The aim is to find the pressure at which MgAg (CsCl type) has a lattice parameter a of 3.14 Å, to within 0.01 Å. Each run uses LDA in SIESTA. The accessible settings are limited to 0, 2.5, 5 and 10 GPa.

The first run, at 0 GPa, gives 3.24 Å. The value so far is too high. Since pressure usually shortens the lattice parameters, the next setting is 5 GPa. It gives 3.18 Å. A linear estimate from the last two results puts the target near 8.3 GPa. The closest setting available, 10 GPa, gives 3.14 Å. With the target at 3.14 Å, the result falls within the tolerance. The search therefore stops.